The target is a band gap of 1.18 eV for MoSe2 (P6_3/mmc), to within 0.03 eV. Runs with rev-vdW-DF2 in Quantum ESPRESSO at different values of the number of layers are used to locate it. We were able to run the calculations at 1, 2, 3 and 4 layers, and at no other settings.

We begin at 1 layer, which yields 1.51 eV. Since the value from the first run is too high and that run already used the end of the range, every remaining candidate lies on one side. The next candidate, 3 layers, gives 1.03 eV.

The values at 1 layer and 3 layers lie on opposite sides of the target, so 2 layers is chosen next. The result is 1.20 eV. This lies within the tolerance, which completes the search.